Using PET-MAD-S 1.6 in UPET 0.3.1, we calculate the maximum zone-centre phonon frequency without LO shift of 12 crystals that contain selenium one by one until one reaches 312.14 cm⁻¹ within 6.00 cm⁻¹. Known mean atomic masses of the candidates:

\begin{tabular}{lrr}
\hline
candidate & structure & mean atomic mass (u) \\
\hline
Zn3Te2Se & I-4m2 & 88.4 \\
Sn6Te2SeS3 & C2/m & 95.2 \\
LaSeBr & Pnma & 99.3 \\
Ge2SeS & P4/nmm & 64.1 \\
Li2HfWSe6 & R3 & 85.0 \\
Cd5Te4Se & I-4 & 115.1 \\
Mg2Zn3SeS4 & I-4m2 & 45.2 \\
Sn6TeSe2S3 & P4/mmm & 91.2 \\
In2AgBiSe2 & I-4m2 & 117.4 \\
Cd10TeSe8S & Cm & 95.8 \\
Sc4Te2Se & R-3m & 73.4 \\
VMoSe5 & I4mm & 77.4 \\
\hline
\end{tabular}

Among crystals that contain selenium, a higher mean atomic mass has mostly gone with a lower maximum zone-centre phonon frequency without LO shift in earlier results, and the choice follows this.

Starting with In2AgBiSe2, we obtain a maximum zone-centre phonon frequency without LO shift of 191.97 cm⁻¹. Below target. The next candidate, Li2HfWSe6, has a lower mean atomic mass of 85.0 u and gives 309.66 cm⁻¹. The target of 312.14 cm⁻¹ is met, and the search ends with this crystal.